Searching crystals that contain aluminium for a chosen formation energy

We have 13 crystals that contain aluminium and want one with a formation energy of −0.70 eV/atom, give or take 0.05 eV/atom. Each candidate gets its own PBEsol calculation in VASP.

The mean atomic mass of every candidate is already known, as the table below lists.

\begin{tabular}{lrr}
\hline
candidate & structure & mean atomic mass (u) \\
\hline
Al3Co2Ir & P4/mmm & 65.17 \\
Al2GaCd3Bi3Te3 & Cm & 122.55 \\
Al5InN6 & Cm & 27.81 \\
AlBiO4 & P-42\_1m & 49.99 \\
AlIn2P3 & P-3m1 & 58.26 \\
Sc3AlInN5 & R3m & 34.67 \\
SrAl2In2 & Imm2 & 74.24 \\
Al5Sb3P2 & R3m & 56.21 \\
Sc2AlInN4 & Fmmm & 35.97 \\
Rb2AlTlCl6 & P4/mmm & 61.50 \\
AlIn5N6 & P31m & 57.09 \\
Al2Ga2Bi3As & Fmm2 & 111.91 \\
LiAl3Ag2Te6 & P31m & 89.10 \\
\hline
\end{tabular}

In earlier results for crystals that contain aluminium, candidates whose mean atomic mass is higher mostly have a formation energy that is higher. This guides which one the search tries.

We begin with Sc3AlInN5, which gives −1.43 eV/atom.

Since the value lies below the target, we choose Al3Co2Ir for its higher mean atomic mass, 65.17 u. Its result is −0.73 eV/atom.

This is the crystal the search is after, found after two runs.